### The volume per atom of crystals that contain antimony and the search for a target value

Task: find which of 9 crystals that contain antimony has a volume per atom of 23.185 Å³ within 0.400 Å³, calculating the volume per atom with r2SCAN+D3(BJ) in VASP for one candidate at a time. Known mean atomic mass of each candidate:

```
candidate         mean atomic mass (u)
Ga6SbAs5 (P3m1)                  76.23
InBi2SbTe6 (Pm)                 142.01
Ga6InSb7 (Imm2)                  98.96
Ga4Sb3P (P-43m)                  84.39
Bi5SbTe2S7 (Cm)                 109.75
Sb2TeS2 (I4_1md)                 87.05
SbTeI (P3m1)                    125.42
BiSbS4 (Cm)                      76.50
Al2SbP (P4/mmm)                  51.67
```

Among crystals that contain antimony, a higher mean atomic mass has mostly gone with a larger volume per atom in earlier results, and the choice follows this.

InBi2SbTe6 comes first and yields 33.546 Å³. The result is too high. Sb2TeS2, with the lower mean atomic mass of 87.05 u, follows and gives 32.057 Å³. To come down, the search turns to a lower mean atomic mass: Al2SbP (mean atomic mass 51.67 u) yields 19.649 Å³. Below the target, so a higher mean atomic mass is needed: Ga6SbAs5, at 76.23 u, gives 23.383 Å³. So this crystal is the one sought.